## Finding the share of N replaced by C that gives HfTi2Nb3N6 (C2/m) the wanted bulk modulus

For HfTi2Nb3N6 (C2/m), the aim was to find the share of N replaced by C at which the bulk modulus reaches 290.0 GPa, to within 0.5 GPa. The calculations were made with MACE-MPA-0 in MACE. Please keep in mind that the runs are restricted to 16.7, 50, 83.3 and 100 %.

The first run, at 50 %, gave 267.3 GPa.

The result is too low, but a single run cannot indicate the direction. A second run at 83.3 % gave 289.1 GPa.

The last step went the right way but not far enough, so I went further, to 100 %. It gave 290.3 GPa.

With this result the target is met within the tolerance, after three runs.

An interpolation between the runs puts the setting for exactly 290.0 GPa at about 95.8 %.

I have collected all of these runs in the following table, in chronological order.

```
share replaced (%),bulk modulus (GPa)
50,267.3
83.3,289.1
100,290.3
```